There are 8 crystals with the antifluorite structure to choose from. We look for one with a Debye temperature of 186.52 K, within 8.00 K. The Debye temperature is calculated with MACE-MPA-0 in MACE, one candidate at a time. The table below lists the volume per atom of each candidate from earlier calculations.

| candidate | volume per atom (Å³) |
|---|---|
| Co2P | 11.350 |
| Mg2Sn | 25.908 |
| Li2Se | 18.451 |
| Mg2Ge | 21.710 |
| Rh2As | 15.537 |
| Mg2Si | 21.267 |
| Rh2P | 14.031 |
| Mg2Pb | 27.544 |

For crystals with the antifluorite structure, earlier results link two properties. A larger volume per atom mostly comes with a lower Debye temperature. We pick candidates with this in mind. The first candidate is Rh2P. Its Debye temperature comes out as 454.38 K. This is too high. So we pick a crystal with a larger volume per atom: Mg2Pb, with 27.544 Å³. It gives 182.16 K. This crystal meets the tolerance. The search ends after two runs.